The aim is the biaxial strain in the (001) plane at which Sc2ZnO4 (spinel) has a band gap of 5.225 eV, to within 0.004 eV. Calculations use B3LYP in the unnamed plane-wave code. Geometries come from a prior relaxation with PBEsol. The available settings are -2, -1, 0, +1 and +2 %. No other setting can be run.

At 0 %, the first calculation gives 5.209 eV. The value is too low. One run gives no direction, so the next run is at +1 %, giving 5.164 eV. That moved away from the target. The next run is on the other side, at -2 %, and gives 5.233 eV. The results at -2 % and 0 % bracket the target. A run at -1 % gives 5.224 eV. That result is within the tolerance, and the search stops after four runs. By interpolation between runs, the exact value 5.225 eV corresponds to about -1.11 %.

Taken together, the runs form the sequence shown in the table below, from first to last.

```
strain (%)	band gap (eV)
0	5.209
1	5.164
-2	5.233
-1	5.224
```